This memo describes a search for the biaxial strain in the (001) plane at which ZrN (rock salt) has a density of 7.30 g/cm³, with a tolerance of 0.02 g/cm³. The calculations use PBE in VASP. Only the following settings can be evaluated: -3, -2, -1 and 0 %.

The first run, at 0 %, gives 7.20 g/cm³.

The value so far is too low. Since stretching a crystal usually lowers its density, the next run uses -1 %, which gives 7.31 g/cm³. This meets the tolerance, and the search is complete after two runs.